At what biaxial strain in the (001) plane does Si3GeO8 (Cmmm) have a mean nearest-neighbour distance of 1.812 Å, within 0.001 Å? Rigid-ion Morse runs in LAMMPS are used to find out. The available settings are 0, +0.8, +1.6 and +2.4 %, and nothing in between can be run.

Starting at 0 % yields 1.827 Å.

Already at an end of the range, the first run gave a value that is too high. That leaves settings on one side only. Next is +0.8 %, which gives 1.819 Å.

By a linear estimate, the target lies near +1.50 %. The next run uses the nearest setting, +1.6 %, and returns 1.812 Å.

This lies within the tolerance. Done in three runs.